Among 11 crystals that contain nickel, one is sought whose maximum zone-centre phonon frequency without LO shift equals 331 cm⁻¹ to within 5 cm⁻¹. Candidates are calculated in turn with MACE-MPA-0, using MACE.

Known in advance for all candidates is the mean atomic mass, as listed here:

\begin{tabular}{lrr}
\hline
candidate & structure & mean atomic mass (u) \\
\hline
Co2NiCu & Cmmm & 60.0 \\
TiAl2Ni & I4/mmm & 40.1 \\
Al4Ni3Pt & Pm & 59.9 \\
Co2NiRuSi8 & R3m & 41.9 \\
CoNi3 & Cmmm & 58.8 \\
Ni4Pd & R-3m & 68.2 \\
InNiCu2 & F-43m & 75.2 \\
Ni3Au & Imm2 & 93.3 \\
BaNi2AsP & I4mm & 72.1 \\
TiNiSi4 & P4/mmm & 36.5 \\
AlNiCu & Imma & 49.7 \\
\hline
\end{tabular}

Within crystals that contain nickel, earlier calculations show that a lower maximum zone-centre phonon frequency without LO shift mostly accompanies a higher mean atomic mass. Candidates are chosen with this in mind. TiNiSi4 is calculated first and gives 344 cm⁻¹. As the result exceeds the target, the next candidate should have a higher mean atomic mass. TiAl2Ni, with 40.1 u, gives 333 cm⁻¹. Since this result is within the tolerance, the crystal in question is the one looked for.